**Search over the thickness of a film with (11-20) faces for a specified mean nearest-neighbour distance in Hf3N2 (R3m)**

For Hf3N2 (R3m), we look for the thickness of a film with (11-20) faces giving a mean nearest-neighbour distance of 2.1347 Å, accepting results within 0.0030 Å. The calculations use PBE in Quantum ESPRESSO 7.5. Calculations can be carried out only at 4.8, 6.4, 8 and 9.6 Å, so any answer is restricted to these settings.

We start at 9.6 Å, which gives 2.1528 Å. The first run used a setting at the end of the available range, and its result was too high. Only settings on one side therefore remain, and the next to try is 6.4 Å, which gives 2.1069 Å.

With the target bracketed by 6.4 Å and 9.6 Å, the search continues at 8 Å. The result is 2.1349 Å. As this falls within the tolerance, the search is complete after three runs.

All runs from this workflow are summarised in the following table, in order of execution.

| thickness (Å) | mean nearest-neighbour distance (Å) |
|---|---|
| 9.6 | 2.1528 |
| 6.4 | 2.1069 |
| 8 | 2.1349 |